We look for the biaxial strain in the (001) plane at which Cu2AgPd (P4/mmm) has a strain normal to the plane of −2.791 %, within 0.300 %, and run EAM calculations in LAMMPS to find it. The workflow accepts only -1.5, -0.75, +0.75 and +1.5 % as settings, so the answer has to come from this list.

We start at −0.75 % and get 1.372 %.

With the value too high, we turn to +0.75 %, because a crystal that is stretched in a plane usually gets thinner across it. This run gives −1.394 %.

A straight line through the last two points meets the target at roughly +1.51 %. At +1.5 %, the nearest setting, we get −2.783 %.

This meets the target of −2.791 % within the tolerance, which ends the search after three runs.